Target for KNbO3 (cubic perovskite): a minimum direct gap of 3.25 eV, within 0.01 eV. I vary the biaxial strain in the (001) plane and calculate each setting with G0W0@PBEsol in VASP 6.6.1. Before these calculations I had relaxed all crystal structures with PBEsol. I can only run the calculations at 0, +0.75, +1.5 and +2.25 %.

I start at 0 %, which gives 3.29 eV. The first run already sat at an end of the available settings and gave a value that is too high. Only one direction is left to try. I took +0.75 %, which gives 3.25 eV. Close enough to 3.25 eV. I stop the search after two runs.